For CoNiIrSi6 (I4mm), the pressure is changed until the mean nearest-neighbour distance comes to 2.3265 Å, within 0.0030 Å. Method: PBE. Program: VASP 6.6.1. Runs are available only at 0, 3, 6 and 12 GPa.

Run 1 at 0 GPa gives 2.3531 Å. Current value: too high. It is known that pressure usually brings the atoms closer together. That points to 6 GPa, which gives 2.3249 Å. This is within the tolerance. The search ends. Interpolating between the runs gives about 5.66 GPa for exactly 2.3265 Å.